**Finding the strain along [010] under uniaxial stress that gives Mn2Fe3 (Fmmm) a target uniaxial stress**

The task is to find the strain along [010] under uniaxial stress at which the uniaxial stress of Mn2Fe3 (Fmmm) reaches 7.00 GPa, within 0.60 GPa. Each run is a PBEsol calculation in the unnamed plane-wave code. Calculations can be performed at -2.4, -1.2, +1.2 and +2.4 % only.

The first run, at +1.2 %, gives 3.30 GPa. The result is too low, and because more stretching needs more tensile stress, the search moves to +2.4 %. This run gives 6.71 GPa. The target of 7.00 GPa is met within the tolerance after two runs.